r2SCAN calculations in GPAW locate the biaxial strain in the (0001) plane that gives NaN3 (R-3m) a band gap of 4.53 eV, within 0.01 eV. The available runs cover -1.6, -0.8, 0, +0.8 and +1.6 % and no settings in between.

At 0 %, the first run yields 4.50 eV.

With the value too low and only one run done, we test -0.8 % to find the direction. It returns 4.46 eV.

The straight line through the two latest runs hits the target at about +0.60 %. We take +0.8 %, the nearest setting, and obtain 4.53 eV.

This lies within the tolerance around the target of 4.53 eV, so the search stops after three runs.

The table below lists every run described above, in the order we made them.

| strain (%) | band gap (eV) |
|---|---|
| 0 | 4.50 |
| -0.8 | 4.46 |
| 0.8 | 4.53 |